Picking from crystals of space group I-4 that contain phosphorus the crystal closest to a target band gap

Question: which of 11 crystals of space group I-4 that contain phosphorus has a band gap of 1.692 eV, within 0.200 eV? We calculate the band gap with r2SCAN in VASP, one candidate at a time. All structures were first relaxed with PBEsol. The calculations here then started from them. For each candidate we already have the mean atomic mass:

| candidate | mean atomic mass (u) |
|---|---|
| Na2SbPN4 | 32 |
| MgCdSn2P4 | 62 |
| BPSe4 | 60 |
| InPS4 | 46 |
| LiZnPO4 | 24 |
| LiZnPTe4 | 88 |
| Zn2GeSnP4 | 56 |
| MgSi2GeP4 | 35 |
| Al5As4P | 47 |
| Al2AsPO8 | 24 |
| Al4SbAsP2 | 46 |

For crystals of space group I-4 that contain phosphorus, earlier results point one way: a higher mean atomic mass mostly comes with a smaller band gap. The choice of candidate follows this.

First candidate: MgCdSn2P4. Its band gap comes out at 1.360 eV.

The result is below the target, so we move to a lower mean atomic mass. BPSe4 has 60 u and gives 1.251 eV.

The rule of thumb fails for BPSe4: its result moves away from the target. The mean atomic mass is not the whole story, and we keep going. Since that is too low, we pick a crystal with a lower mean atomic mass, namely Zn2GeSnP4 at 56 u. It gives 1.387 eV.

On a straight line through the last two points, the target needs a mean atomic mass of roughly 47 u. Nearest among those left: Al5As4P, at 47 u. It gives 1.811 eV.

That matches the target of 1.692 eV, so this crystal is the one, found after four runs.